For GeO2 (rutile), the density depends on biaxial strain in the (100) plane. Which value gives 5.909 g/cm³, within 0.006 g/cm³? AM05 calculations in SIESTA decide. For this search, the available settings are 0, +0.8, +1.6 and +2.4 %. Values in between cannot be calculated.

Run one is at 0 %. It yields 5.978 g/cm³. Our value is too high. Because stretching a crystal usually lowers its density, the search moves toward +0.8 %. That run gives 5.945 g/cm³. Next comes a linear estimate. The last two runs point to about +1.67 %. At +1.6 %, the closest setting, the result is 5.908 g/cm³. This is within the tolerance. The search ends.

The table below lists every run described above, in the order in which it was made.

```
strain (%)  density (g/cm³)
0                     5.978
0.8                   5.945
1.6                   5.908
```